This report tracks a search: we vary the biaxial strain in the (100) plane for BiVO4 (I4_1/amd) until its exciton binding energy reaches 0.483 eV within 0.001 eV, calculating with HSE06+BSE in VASP. Before these calculations, HSE06 relaxes all crystal structures. We restrict the search to -1.6, -0.8, 0, +0.8 and +1.6 %, since the setup allows runs at these settings only.

The first result is 0.485 eV, at 0 %. Too high so far. To learn which way to go, we add a run at +0.8 %, which gives 0.537 eV.

The direction is wrong, so the next run is at -0.8 %, on the opposite side. It yields 0.483 eV. With 0.483 eV at -0.8 %, we reach the target after three runs.